The thickness of a film with (110) faces at which the ionisation energy of ZnCdO2 (P4/mmm) reaches 4.714 eV within 0.008 eV is sought. It is determined by r2SCAN calculations with the unnamed plane-wave code. Runs are restricted to 4.6, 6.9, 9.2 and 11.5 Å, and no other settings can be used.

A first run is made at 11.5 Å, giving 4.587 eV. With the end of the range already tried and found too low, the remaining settings all lay on one side. Of these, 6.9 Å was chosen next. It gave 4.710 eV. This is within the tolerance, and the search ends.